For NbMnP2 (P-3m1), we look for the pressure at which the volume per atom comes to 13.60 Å³, within 0.02 Å³. Each run is a calculation with AM05 in VASP 6.6.1. Calculations are available only at the following settings: 0, 1.5, 3 and 4.5 GPa.

We start at 0 GPa and obtain 13.73 Å³. The value so far is too high. Since pressure lowers the volume per atom, the next setting should lie on the side this indicates, so we try 1.5 GPa. It gives 13.61 Å³. The search therefore ends after two runs, since the result is within the tolerance.